Here 12 crystals that contain germanium are searched for a volume per atom of 15.96 Å³, within 0.40 Å³. PBEsol runs in VASP 6.6.1 take them one after another. For all candidates, the mean atomic mass is available beforehand:

| candidate | structure | mean atomic mass (u) |
|---|---|---|
| NaGe2N3 | Cmc2_1 | 35.05 |
| SiGe2C3 | Cm | 34.90 |
| ZrSi2GeO8 | C2 | 29.00 |
| Ag2GeS3 | Cmc2_1 | 64.09 |
| MgZn3Si2Ge2N8 | P1 | 33.37 |
| LaVGe4 | F222 | 80.06 |
| ZrHf2GeO8 | P2 | 54.07 |
| Si4GeSn3 | R3m | 67.64 |
| Si3Ge4Pb2C | R3m | 80.12 |
| Mg2GePbO4 | Cm | 49.05 |
| CuAgGe2 | P-3m1 | 79.17 |
| Mg2GeSnN4 | Pc | 37.00 |

Among crystals that contain germanium, those with a higher mean atomic mass mostly have a larger volume per atom, according to earlier results. The choice follows that. The first candidate is NaGe2N3. Its volume per atom comes out as 12.24 Å³. Below target, so ZrHf2GeO8 is chosen for its higher mean atomic mass of 54.07 u. It yields 13.06 Å³. The last result is below the target, so the search moves to a higher mean atomic mass. Si4GeSn3, with 67.64 u, gives 25.27 Å³. The last result is above the target, so the search moves to a lower mean atomic mass. Ag2GeS3, with 64.09 u, gives 21.55 Å³. In total, four runs were made. Following the rule that guided the search, the results point to a mean atomic mass between 54.07 u and 64.09 u. No untried candidate has a mean atomic mass there. The closest one was ZrHf2GeO8, at 13.06 Å³. This ends the search without a match.